Calculations with r2SCAN in VASP 6.6.1 are used to locate the pressure at which Al2B3P2N3 (Cm) has a band gap of 0.998 eV, within 0.020 eV. Calculations are available only at 0, 5, 10, 15 and 20 GPa.

The first run, at 20 GPa, gives 0.725 eV. A value that is too low at the extreme setting of the range leaves only one direction open. The search continued with 10 GPa and obtained 0.915 eV.

A straight line through the last two runs reaches the target at about 5.6 GPa. The nearest available setting is 5 GPa, which gives 1.005 eV. This satisfies the tolerance around the target 0.998 eV, and the search concludes after three runs.